The biaxial strain in the (001) plane at which InP (zinc blende) reaches the wanted strain normal to the plane

We looked for the biaxial strain in the (001) plane that brings the strain normal to the plane of InP (zinc blende) to -0.926 %, with a tolerance of 0.200 %, using PBE in VASP. The runs were limited to -2, -1, +1 and +2 %, so no other settings were available to us.

The first run, at -1 %, gives 1.046 %.

So far the value is too high. We know that a crystal that is stretched in a plane usually gets thinner across it, so the next step was +1 %, which gave -1.058 %.

This meets the target of -0.926 % within the tolerance, which ends the search.